## Choosing the strain along [0001] under uniaxial stress that gives Si3Ge5 (R3m) a wanted volume per atom

The question here is at which strain along [0001] under uniaxial stress the volume per atom of Si3Ge5 (R3m) reaches 22.76 Å³, within 0.02 Å³, and we answer it with LAK calculations in VASP. Keep in mind, though, that runs are possible at 0, +0.75, +1.5 and +2.25 % and nowhere in between.

Our opening run at 0 % yields 22.64 Å³. What we have so far is too low. Physics helps here: stretching a crystal usually gives it more volume. Following that, the next setting is +0.75 %, and it gives 22.76 Å³. That result is within the tolerance, and the search ends.